## Finding the biaxial strain in the (0001) plane at which GaIn3Se3S (P3m1) reaches the wanted band gap

At what biaxial strain in the (0001) plane does the band gap of GaIn3Se3S (P3m1) come to 1.2 eV, within 0.1 eV? The runs below, done with r2SCAN+D4 in VASP, answer this. These values were computed on structures that had already been relaxed with PBE+D3(BJ). I should say that runs are possible at -1.5, 0, +1.5 and +3 % and at nothing in between.

The first run was at 0 %, with a result of 0.9 eV. This is below the target, but a single run doesn't show which way to move. A second run at -1.5 % gave 1.2 eV. This result is close enough to 1.2 eV, so no further runs are needed. The search took two runs in total.